## Searching crystals with the spinel structure for a chosen band gap

Among 15 crystals with the spinel structure, we look for one with a band gap of 1.99 eV, to within 0.10 eV. Each candidate is calculated in turn with SCAN, using VASP. The table below gives the mean nearest-neighbour distance of the candidates, as found in earlier calculations.

| candidate | mean nearest-neighbour distance (Å) |
|---|---|
| Si2GeN4 | 1.8699 |
| MgAl2O4 | 1.9163 |
| Al2CdS4 | 2.4370 |
| MgGa2O4 | 1.9725 |
| Sc2CdS4 | 2.5397 |
| MgIn2O4 | 2.0691 |
| MgCr2O4 | 1.9763 |
| MgSc2O4 | 2.0484 |
| Al2CdSe4 | 2.5755 |
| MgTi2O4 | 1.9737 |
| Al2CdTe4 | 2.8029 |
| Y2CdS4 | 2.6117 |
| MgCo2S4 | 2.2987 |
| Ga2CdS4 | 2.4712 |
| CaCo2S4 | 2.3582 |

Earlier results for crystals with the spinel structure show that those with a larger mean nearest-neighbour distance mostly have a smaller band gap, and this guides the choice.

The first candidate is Al2CdS4, and its band gap comes out as 3.01 eV. Too high. The next candidate, Y2CdS4, has a larger mean nearest-neighbour distance of 2.6117 Å and gives 1.55 eV. Treating the last two results as lying on a straight line, we expect the target near a mean nearest-neighbour distance of 2.5591 Å. We take Al2CdSe4, whose mean nearest-neighbour distance of 2.5755 Å is closest, and get 1.97 eV. This is the crystal we were looking for, and the search ends here.